This search looked for a crystal among 10 crystals that contain oxygen whose band gap came to 2.20 eV within 0.10 eV, calculating each candidate in turn with revPBE+D3(BJ) in CP2K. Structural relaxation had been carried out earlier with a different method, PBEsol.

The known values of mean atomic mass for the candidates were:

```
candidate	mean atomic mass (u)
LaLuCO (R3m)	85.47
NaInO2 (R-3m)	42.45
Lu2ZnO4 (I4/mmm)	68.47
La4AlCuO8 (C2/m)	55.30
GeO2 (Fd-3m)	34.88
Ga2O3 (C2/m)	37.49
Lu2HgO4 (I4/mmm)	87.79
Sr2SeSO6 (Pm)	38.23
BPO4 (C2)	17.63
GaAgO2 (P6_3/mmc)	52.40
```

In earlier results for crystals that contain oxygen, those with a higher mean atomic mass had mostly shown a smaller band gap. The candidates were selected on this basis.

Calculation began with Lu2ZnO4, whose band gap came out at 0.75 eV. The value lay below the target. GaAgO2, with a lower mean atomic mass of 52.40 u, was calculated next and gave 0.75 eV. A result that low called for a lower mean atomic mass. The next candidate, GeO2, with a mean atomic mass of 34.88 u, gave 2.72 eV. A straight line through the last two results put the target at a mean atomic mass of about 39.50 u. Of the remaining candidates, Sr2SeSO6 (38.23 u) came nearest and gave 3.80 eV. Contrary to the rule of thumb, Sr2SeSO6 gave a result further from the target. The mean atomic mass evidently did not decide everything, and the search continued. Since the value was above the target, the search moved to a higher mean atomic mass with NaInO2, at 42.45 u, which gave 2.19 eV. The result matched the target of 2.20 eV within the tolerance, so this crystal was the one sought.